For TiSiC2 (P6_3mc), the biaxial strain in the (0001) plane that brings the band gap to 1.310 eV within 0.009 eV was sought through calculations with r2SCAN in Quantum ESPRESSO. Relaxation of the crystal structures had been carried out with PBE before these calculations. No settings other than -2, -1, 0, +1 and +2 % can be used in the calculations.

The first run, at +2 %, gave 1.330 eV. Since the first run, at the outermost setting, gave too high a value, only one direction was left open. Accordingly, 0 % was examined next, and 1.277 eV was obtained. According to a straight line through the two latest results, the target lies at about +1.2 %. At +1 %, the nearest possible setting, 1.308 eV was obtained. The value agrees with the target of 1.310 eV within the tolerance, and the search was therefore stopped after three runs.

The calculations described above are collected in the table that follows, in the order in which they were made.

```
strain (%)  band gap (eV)
2                   1.330
0                   1.277
1                   1.308
```